How share of N replaced by C controls the lattice parameter c of Mn3CuN (Pm-3m)

The task: find the share of N replaced by C at which the lattice parameter c of Mn3CuN (Pm-3m) comes to 6.56 Å, within 0.01 Å. The runs use PET-OMat-S in UPET 0.3.1. For this search, the available settings are 0, 33.3, 66.7 and 100 %. Values in between cannot be calculated.

First try: 33.3 %. This gives 6.62 Å.

Too high, then. With one run, the direction is not yet clear. We try 100 % next and get 6.67 Å.

That step went the wrong way. So 0 %, on the other side, comes next. It gives 6.56 Å.

That is close enough to 6.56 Å. The search stops after three runs.